# The pressure at which Y (hcp) reaches a set volume per atom

The target is a volume per atom of 34.8 Å³ for Y (hcp), with a tolerance of 0.4 Å³. The setting varied is the pressure. Each run uses PBE in the unnamed code. Calculations are available only at -2, -1, 0, 3, 7, 15, 30, 50, 75 and 100 GPa.

The search starts at 0 GPa. The result is 32.9 Å³.

A result that is too low calls for a change of setting. The change is chosen because pressure lowers the volume per atom. -1 GPa is taken next. It yields 33.7 Å³.

A linear estimate gives about -2.4 GPa. The run is made at -2 GPa, as close as the settings allow. The result is 34.7 Å³.

This is within the tolerance. The search ends here.

The table below lists all runs described above, in the order in which they were made.

```
pressure (GPa),volume per atom (Å³)
0,32.9
-1,33.7
-2,34.7
```